Candidates come from a set of 10 gold-doped crystals, and PBEsol calculations in VASP give the substitution energy of each in turn until one reaches 0.9 eV, within 0.1 eV. For each candidate, earlier calculations supply the change in volume per atom, shown in the table that follows.

| candidate | crystal structure | defect | change in volume (%) |
|---|---|---|---|
| MgZnO2 | Pmmm | Au-doped, cell of 48 atoms | 2.2 |
| Al2CoO4 | spinel | Au-doped, cell of 28 atoms | 3.1 |
| Mg3AlPt2 | Fd-3m | Au-doped, cell of 24 atoms | 0.9 |
| CoNiSi4 | P4/mmm | Au-doped, cell of 24 atoms | 4.2 |
| Co8Si7Ge | R3 | Au-doped, cell of 32 atoms | 2.8 |
| Cd4TeSeS2 | P3m1 | Au-doped, cell of 32 atoms | -1.1 |
| AlCu | NiAs type | Au-doped, cell of 36 atoms | 1.3 |
| HfNi5 | F-43m | Au-doped, cell of 24 atoms | 1.7 |
| Ag | hcp | Au-doped, cell of 36 atoms | 0.0 |
| CoPdSi4 | P4/mmm | Au-doped, cell of 24 atoms | 1.3 |

For gold-doped crystals, earlier results indicate that the change in volume per atom and the substitution energy mostly rise together. The search therefore picks candidates by their change in volume per atom.

First, we calculate Au-doped Ag and obtain -0.2 eV.

This is too low, so the next candidate has a larger change in volume per atom: Au-doped Mg3AlPt2, at 0.9 %. It gives 0.9 eV.

After two runs, Au-doped Mg3AlPt2 reaches 0.9 eV and so meets the target of 0.9 eV.